Which of 10 crystals of space group P4/mmm has a density of 16.6 g/cm³? A deviation of up to 0.2 g/cm³ is accepted. The density is computed with PBE in VASP, for one crystal after another.

The search uses the known mean atomic mass of each candidate, given below.

| candidate | mean atomic mass (u) |
|---|---|
| Ca3Zr2N | 52.8 |
| Na4TmSb | 63.8 |
| Al3B2N | 19.4 |
| GaSb3 | 108.8 |
| Rb4ZnSb2 | 93.0 |
| Co5RuSi6 | 47.0 |
| Na2H | 15.7 |
| MgW7 | 163.9 |
| In4PtSe | 122.2 |
| Sb2Se | 107.5 |

Among crystals of space group P4/mmm, a higher mean atomic mass mostly goes with a higher density. The search uses this to choose the next candidate.

The first candidate is Al3B2N. Its density comes out as 2.6 g/cm³. This result is too low. The next candidate therefore has a higher mean atomic mass. It is In4PtSe, with a mean atomic mass of 122.2 u. Its result is 7.6 g/cm³. The result lies below the target. The search moves to a higher mean atomic mass. The next candidate is MgW7, with 163.9 u. It yields 16.6 g/cm³. This is the crystal the search was looking for. It was found after three runs.